We determine the share of Rb replaced by Na for which the lattice parameter a of RbLiO (Pnma) comes to 5.706 Å, within 0.040 Å, by a sequence of calculations with PBEsol in VASP 6.6.1. At settings other than 0, 25, 50 and 100 %, no runs could be done.

A first run is made at 0 %. It gives 6.477 Å. Since the search began at an end of the range and the result there is too high, only one side of the range is left to examine. The calculation at 50 % gives 6.106 Å. The last step went in the right direction but not far enough. The next run is at 100 %, further along, and gives 5.726 Å. This lies within the tolerance, and the search ends after three runs.